**Adjustment of pressure for a prescribed lattice parameter a of CaO (rock salt)**

For CaO (rock salt), the pressure is to be found at which the lattice parameter a equals 4.734 Å to within 0.010 Å. The question is answered by calculations with PET-OMAD-S, using UPET 0.3.1. No settings other than 0, 4, 8 and 12 GPa were considered in the calculations.

The value obtained in the first run, at 0 GPa, is 4.766 Å. The next run used 4 GPa, which gave 4.712 Å. This setting was chosen on the side indicated by physics, since pressure usually shortens the lattice parameters and the preceding value was too high. No setting met the tolerance. The target 4.734 Å lies between the results for the neighbouring settings 0 GPa and 4 GPa, but neither result falls within the tolerance. The closest result, 4.712 Å, was obtained with 4 GPa. A linear interpolation between the two results reaches the target at about 2.4 GPa.